# Finding a crystal with a set minimum direct gap among crystals of space group Ima2

This search covers 13 crystals of space group Ima2 and looks for a minimum direct gap of 7.5 eV within 0.2 eV, using HSE06@PBE as implemented in GPAW 26.7.0 for one candidate after another. The crystal structures were relaxed beforehand with PBE, not with the method used for these values.

The candidates and their known mean atomic mass are listed in the table below.

<table>
<tr><th>candidate</th><th>mean atomic mass (u)</th></tr>
<tr><td>HfSiO4</td><td>45.10</td></tr>
<tr><td>Ca2In2O5</td><td>43.31</td></tr>
<tr><td>RbNaGeAs2</td><td>66.19</td></tr>
<tr><td>Ga2TeS</td><td>74.78</td></tr>
<tr><td>SiO2</td><td>20.03</td></tr>
<tr><td>SnSiO4</td><td>35.13</td></tr>
<tr><td>SiGeO4</td><td>27.45</td></tr>
<tr><td>Ba2ZnBiAs</td><td>124.79</td></tr>
<tr><td>KNaGeAs2</td><td>56.91</td></tr>
<tr><td>Ba2In2O5</td><td>64.92</td></tr>
<tr><td>GeSnN2</td><td>54.84</td></tr>
<tr><td>K2Zn3P2Br2</td><td>55.12</td></tr>
<tr><td>Sr2In2O5</td><td>53.88</td></tr>
</table>

A useful guide for crystals of space group Ima2: in earlier results, a higher mean atomic mass mostly came with a smaller minimum direct gap. We choose candidates with this in mind.

For HfSiO4, the first candidate, the minimum direct gap is 6.1 eV.

Below target, so we go to SnSiO4, whose mean atomic mass is lower at 35.13 u. Result: 4.2 eV.

The result for SnSiO4 moved away from the target, against the rule of thumb, so the mean atomic mass is not all that counts. We carry on with the search. To bring the value up we choose a lower mean atomic mass: SiO2 has 20.03 u and gives 7.6 eV.

That is close enough to 7.5 eV, and this crystal is the one we were after.